### Search among crystals that contain silicon for a crystal with a given minimum direct gap

The aim is to find, among 11 crystals that contain silicon, a crystal whose minimum direct gap is within 0.08 eV of 5.85 eV. Each candidate is calculated in turn with PBE0 in the unnamed plane-wave code. The structures had been relaxed with PBE before these calculations. The mean atomic mass of each candidate is already known:

```
candidate             mean atomic mass (u)
MgSi2SnO7 (C2)                       28.29
Zr2TiSiO8 (Cmmm)                     32.20
SnSiO4 (Cmmm)                        35.13
Y2Si3N4O3 (P-42_1m)                  30.51
Lu2Si3N4O3 (P-42_1m)                 44.85
Si5GeN8 (Pm)                         23.22
Mg2SiSnO6 (R3)                       29.14
ZnSi2SnO7 (C2)                       32.02
ZrSi2N4 (Pm)                         29.06
WSi2 (P6_422)                        80.00
Mg2TiSiO6 (R3)                       22.06
```

Earlier results for crystals that contain silicon show that those with a higher mean atomic mass mostly have a smaller minimum direct gap, which guides the choice.

WSi2 comes first and gives 1.76 eV. Since the result is too low, we turn to a lower mean atomic mass and take Y2Si3N4O3 (30.51 u). It gives 5.50 eV. Linearly, the last two results point to a mean atomic mass of about 25.88 u. Among the remaining candidates, MgSi2SnO7 (28.29 u) is closest. It gives 5.88 eV. This is the crystal sought, and the search ends.